## Finding a crystal with a target band gap among crystals of space group Pmm2

Which of 11 crystals of space group Pmm2 has a band gap of 0.544 eV, within 0.070 eV? To answer this, we run MS2 calculations in VASP 6.6.1, one candidate at a time. The calculations use crystal structures that we relax beforehand with PBEsol. The following table gives the mean atomic mass for each candidate, which is known before the search.

```
candidate    mean atomic mass (u)
Ta2CrWN4                     81.7
Ba2NbBiO6                    67.3
BaSn2PbO6                    67.8
Ca2NbBiO6                    47.8
Sr2NbBiO6                    57.3
LaPt2GeSn                   144.1
LaNbPb2S3O3                  79.0
BaHf2PbO6                    79.8
LaNbPb2S6                    83.9
Si5Ge2Pb5                   110.1
GeSn2Pb                     129.3
```

The choice follows a trend from earlier results. In crystals of space group Pmm2, the band gap is mostly smaller when the mean atomic mass is higher.

Our first calculation treats LaPt2GeSn and gives a band gap of 0.000 eV.

The value falls short of the target. We therefore try GeSn2Pb, which has a lower mean atomic mass of 129.3 u, and obtain 0.000 eV.

This is below the target, so we pick a crystal with a lower mean atomic mass next: Si5Ge2Pb5, with a mean atomic mass of 110.1 u. It gives 0.000 eV.

Since the last value is too low, the next candidate is LaNbPb2S6, with a lower mean atomic mass of 83.9 u. We obtain 0.513 eV.

That is close enough to 0.544 eV, and the search ends with this crystal.